**Nb (bcc): mean nearest-neighbour distance against share of Nb replaced by W**

The goal is a mean nearest-neighbour distance of 2.795 Å for Nb (bcc), within 0.007 Å. The setting varied is the share of Nb replaced by W. Calculations use r2SCAN in VASP 6.6.1. Calculations are restricted to the settings 0, 25, 50, 75 and 100 %.

The starting setting is 75 %. The calculated value there is 2.763 Å. This value is too low. A single run does not show which direction raises it. A second run is therefore made at 25 %. It gives 2.833 Å. A linear estimate from the last two runs puts the target near 52 %. The closest setting that can be used is 50 %. It gives 2.797 Å. The result matches the target of 2.795 Å within the tolerance. No further runs are needed.